Target: a minimum direct gap of 3.729 eV, within 0.008 eV, for La2SO2 (P-3m1). Setting varied: biaxial strain in the (0001) plane. Method: r2SCAN in VASP. The accessible settings are limited to 0, +1.5, +3 and +4.5 %.

The first run, at 0 %, gives 3.592 eV.

Since the first run sat at the edge of the available settings and fell short of the target, the search can move in one direction only. +1.5 % comes next and yields 3.663 eV.

Drawing a straight line through the last two points puts the target near +2.9 %. At +3 %, the nearest available setting, the value is 3.731 eV.

At +3 %, the value of 3.731 eV meets the target of 3.729 eV. The search took three runs.